This search looks for a crystal with a density of 9.1 g/cm³, within 0.3 g/cm³, among 15 crystals with the cubic Laves structure. Each candidate is calculated separately with PBEsol as implemented in VASP.

The candidates and their known mean atomic mass are listed below.

```
candidate  mean atomic mass (u)
LaNi2                      85.4
TiCo2                      55.2
SrPd2                     100.2
KAs2                       63.0
ScPt2                     145.0
ZrCd2                     105.3
Li2Lu                      62.9
MgAu2                     139.4
ZrTa2                     151.0
Mg2Hf                      75.7
RbBi2                     167.8
LuFe2                      95.6
GdCd2                     127.4
GdCo2                      91.7
GdRh2                     121.0
```

Earlier results show that for crystals with the cubic Laves structure the density is mostly higher when the mean atomic mass is higher. The choice of candidates follows this trend.

The search begins with GdRh2, which gives 11.6 g/cm³. Since the value exceeds the target, the search moves to a lower mean atomic mass and takes LaNi2 (85.4 u). Its result is 9.0 g/cm³. This meets the target within the tolerance, and the crystal sought is thus identified.